Dependence of the lattice parameter a of MnCoP (P-62m) on share of Mn replaced by Fe

The share of Mn replaced by Fe required for MnCoP (P-62m) to have a lattice parameter a of 5.80 Å, within a tolerance of 0.01 Å, is found through a series of PET-OMat-S calculations in UPET. Runs can be carried out at 0, 33.3, 66.7 and 100 %, and at no other setting.

Starting at 66.7 %, the calculation returns 5.75 Å. As the value falls short of the target and the direction of change is not yet known, a further run at 100 % is made. It yields 5.72 Å. Following a straight line through the two latest results leads to about 11 %. The nearest setting, 0 %, produces 5.85 Å. A linear estimate from the last two results places the target near 38 %. The closest setting available, 33.3 %, yields 5.79 Å. The result therefore matches the target of 5.80 Å within the tolerance, and no further runs are needed.